At which biaxial strain in the (0001) plane does the band gap of AlGaInP3 (P3m1) reach 1.030 eV, within 0.005 eV? We answer this with PBE+D3(BJ) calculations in PySCF. All structures come from a prior relaxation with PBE. Only -3, -2, -1 and 0 % are available as settings for the runs.

The first run, at −3 %, gives 1.073 eV.

Our first run sits at an extreme setting, and its value comes out too high. Only settings on one side remain, so we try −1 % next, which gives 1.030 eV.

That is close enough to the target of 1.030 eV, and the search ends.